Here we search for an ionisation energy of 5.719 eV, within 0.070 eV, among 9 single layers. Candidates are calculated one at a time with PBE in Quantum ESPRESSO.

For each candidate, the band gap is known from earlier calculations, as shown in the table.

| candidate | band gap (eV) |
|---|---|
| CrSBr | 0.438 |
| MgCd3I8 | 2.395 |
| Bi2Se2S | 0.929 |
| SnSb2Te4 | 0.618 |
| CdCl2 | 3.904 |
| Hf2TiSe3S3 | 0.366 |
| SrCa3Cd4Br16 | 3.290 |
| PbI2 | 2.521 |
| CaCdBr4 | 3.306 |

Earlier results tell us something useful here: among single layers, the ionisation energy is mostly higher when the band gap is larger. The choice of candidates follows this trend.

1. Starting with PbI2, we get an ionisation energy of 6.468 eV.
2. Since we are above the target, we move to a smaller band gap and try Bi2Se2S, with a band gap of 0.929 eV. This gives 6.023 eV.
3. We need a lower result, which points to a smaller band gap. CrSBr, with 0.438 eV, gives 5.867 eV.
4. The result is above the target. We therefore pick a crystal with a smaller band gap, Hf2TiSe3S3 (0.366 eV), and get 5.628 eV.

This is where the search stops without a match. Going by the results so far and the rule we used to pick candidates, the crystal we want should have a band gap between 0.366 eV and 0.438 eV. None of the untried candidates falls in that window. The closest we got was Hf2TiSe3S3, with 5.628 eV.